Out of 12 crystals of space group P4/mmm, I want one whose Debye temperature comes to 559 K within 10 K. The calculations use PBEsol in VASP, and I do them for one candidate at a time. The table below lists the volume per atom of each candidate from earlier calculations.

```
candidate  volume per atom (Å³)
BaHfZn2                  22.569
TaVW2                    15.444
CsMg4P3                  24.600
TiNbRu6                  14.023
Rb2Zr2O5                 16.459
RbLiI2                   39.724
Hf3TiN4                  10.914
Hf2AlCu                  17.122
Na2BrF                   20.565
BaCaS2                   27.666
HfNbCN                   11.200
PtRu                     14.122
```

Earlier results for crystals of space group P4/mmm show that those with a larger volume per atom mostly have a lower Debye temperature. This relation guides the choice among the candidates. For TaVW2, the first candidate, I get 306 K. Since the result is below the target, I picked a crystal with a smaller volume per atom: Hf3TiN4, at 10.914 Å³. It gives 565 K. The result meets the target value 559 K, so this is the crystal I was looking for.